The aim was to find the share of W replaced by Ta at which the lattice parameter c of W5Mo (Cmmm) reached 13.538 Å, within 0.003 Å. This was done with PET-OMat-S calculations in UPET 0.3.1. Runs could be performed only at 0, 5, 10 and 20 %.

The search began at 5 %, which gave 13.516 Å. The value lay below the target, but one run did not indicate the direction of change. A second run at 0 % gave 13.496 Å.

A linear estimate from the last two runs put the target at about 10.5 %, so the next run was made at the nearest available setting, 10 %. It gave 13.537 Å. That value was close enough to 13.538 Å, and no further runs were made. In total the search took three runs.

The complete sequence of runs is summarised in the table that follows.

```
share replaced (%)   c (Å)
5                   13.516
0                   13.496
10                  13.537
```